The aim is to find the biaxial strain in the (110) plane at which NaGdGa6 (P4/mmm) has a mean nearest-neighbour distance of 3.01 Å, to within 0.01 Å. Calculations were carried out with PBE in VASP 6.6.1. Runs can be carried out at -4.5, -3, -1.5 and 0 % and at no other settings.

The first run, at -4.5 %, gives 2.90 Å. The result up to this point is too low. Given that stretching a crystal usually moves its atoms apart, the setting -3 % is taken next, and it gives 2.94 Å. From a linear estimate based on the last two runs, about -0.4 % is expected to give the target. The calculation is therefore run at 0 % and returns 3.01 Å. The tolerance is satisfied with this run, which concludes the search after three runs.